We look for the biaxial strain in the (010) plane at which CaZn3O4 (Amm2) has a band gap of 2.721 eV. A result within 0.020 eV of this counts as a match. All runs use HSE06@PBE in GPAW 26.7.0. Before these calculations, the crystal structures had been relaxed with r2SCAN. Only the following settings are open to us for calculations: -2, -1, 0, +1 and +2 %. Any answer must come from one of these.

The search starts at 0 %, where the result is 2.893 eV. The result is higher than we want, but one run cannot tell us the direction to take. We therefore make a second run at +2 %, which gives 2.710 eV. We have reached 2.721 eV within the tolerance, and the search ends here.